I used PBE in Elk 10.4.9 to find which of 12 crystals of three elements reaches an effective electron mass of 0.58 mₑ. The tolerance was 0.02 mₑ, and each run covered one candidate. The crystal structures had been relaxed beforehand with PBEsol, a different method from the one used here.

Earlier calculations give the band gap of each candidate. Here they are:

```json
[
  {"candidate": "MgSc2S4", "structure": "spinel", "band gap (eV)": 1.5},
  {"candidate": "HfGeO4", "structure": "I-4m2", "band gap (eV)": 3.1},
  {"candidate": "RbKTe", "structure": "half-Heusler", "band gap (eV)": 2.1},
  {"candidate": "Ca3PH3", "structure": "Pm-3m", "band gap (eV)": 2.4},
  {"candidate": "CaCd2As2", "structure": "P-3m1", "band gap (eV)": 0.4},
  {"candidate": "Na2MgF4", "structure": "I4/mmm", "band gap (eV)": 5.9},
  {"candidate": "GaAl3As4", "structure": "P-43m", "band gap (eV)": 1.1},
  {"candidate": "MgZnSe2", "structure": "P3m1", "band gap (eV)": 1.7},
  {"candidate": "PbZrO3", "structure": "cubic perovskite", "band gap (eV)": 2.5},
  {"candidate": "ScGaN2", "structure": "P-4m2", "band gap (eV)": 2.0},
  {"candidate": "In3AsP2", "structure": "I-4m2", "band gap (eV)": 0.3},
  {"candidate": "KNaI2", "structure": "R-3m", "band gap (eV)": 3.8}
]
```

Earlier results tell us something about crystals of three elements. When the band gap is larger, the effective electron mass is mostly larger too. I relied on that. CaCd2As2 came first. Its effective electron mass is 0.04 mₑ. This falls short. KNaI2 has a larger band gap, 3.8 eV, so I tried it next. It gives 0.30 mₑ. Too low, so I picked Na2MgF4, whose band gap is larger at 5.9 eV. Its result is 0.57 mₑ. That matches the target of 0.58 mₑ. The search ends with this crystal, after three runs.